The aim is to find, among 11 crystals that contain gallium, one with a band gap of 3.5 eV (tolerance 0.1 eV). Each candidate is calculated in turn with revPBE in GPAW 26.7.0.

Each candidate's volume per atom, from earlier calculations:

| candidate | structure | volume per atom (Å³) |
|---|---|---|
| LuAl2GaO6 | R3 | 10.54 |
| Rb2KGaF6 | Fm-3m | 19.04 |
| GaFe3 | Cu3Au type | 12.60 |
| Al3GaSb3As | R3m | 28.92 |
| GaAlSb2 | R3m | 30.62 |
| AlGa2InO6 | R3 | 10.67 |
| Al2GaInN4 | P3m1 | 12.50 |
| GaInN2 | P3m1 | 14.25 |
| GaIn2AsP2 | Cm | 26.04 |
| GaInSbAs | R3m | 30.39 |
| ScAlGa2O6 | R3 | 10.43 |

Earlier results for crystals that contain gallium show that those with a larger volume per atom mostly have a smaller band gap, which guides the choice. The first candidate is AlGa2InO6, with a band gap of 2.3 eV. Since the value is too low, we pick ScAlGa2O6 with its smaller volume per atom (10.43 Å³) and obtain 3.5 eV. That matches 3.5 eV within tolerance, and this crystal is the one looked for, found after two runs.